# Screening crystals that contain gallium for a target maximum zone-centre phonon frequency without LO shift

Target: a maximum zone-centre phonon frequency without LO shift of 341 cm⁻¹, within 20 cm⁻¹, among 13 crystals that contain gallium. Candidates are calculated sequentially with PET-OMat-S in UPET 0.3.1. Below, the candidates are listed together with their mean atomic mass, which is known beforehand.

| candidate | structure | mean atomic mass (u) |
|---|---|---|
| GaFe2Co | P4/mmm | 60.09 |
| YSc2GaN4 | Pmmm | 38.07 |
| GaIn7Sb7P | Cm | 109.80 |
| Sc3Ga5N8 | P3m1 | 37.22 |
| YSc4GaN6 | Cm | 35.21 |
| Ta6AlGa | Pm-3 | 147.80 |
| LiGaO2 | R-3m | 27.17 |
| GaIn2TlSb4 | Pm | 123.85 |
| Ga4SbAs2N | Pmm2 | 70.56 |
| AlGaIrRu | P4mm | 97.50 |
| Ga3SbP4 | I-42m | 56.85 |
| Al2GaAsP2 | Cm | 43.43 |
| GaRu3 | Fm-3m | 93.23 |

Among crystals that contain gallium, a higher mean atomic mass has mostly gone with a lower maximum zone-centre phonon frequency without LO shift in earlier results. The search uses this to decide which candidate to try. The search starts with Ta6AlGa. Its maximum zone-centre phonon frequency without LO shift comes out at 282 cm⁻¹. Since the value is too low, GaIn2TlSb4 is tried next because of its lower mean atomic mass of 123.85 u. Its result is 184 cm⁻¹. This goes against expectation: GaIn2TlSb4 brings the value further from the target, so factors other than the mean atomic mass play a part. The search proceeds. As the value falls short of the target, a crystal with a lower mean atomic mass is chosen next. This is GaRu3, at 93.23 u, and the result is 199 cm⁻¹. Too low. The next choice is GaFe2Co, whose mean atomic mass of 60.09 u is lower, and it yields 271 cm⁻¹. Linear estimate for the mean atomic mass at the target: about 27.87 u. Nearest remaining candidate: LiGaO2, at 27.17 u, giving 559 cm⁻¹. From the last two results, a linear estimate places the target at about 52.09 u in mean atomic mass. Among those left, Ga3SbP4 is nearest, with 56.85 u, and returns 349 cm⁻¹. The value is close enough to 341 cm⁻¹, so this is the crystal required.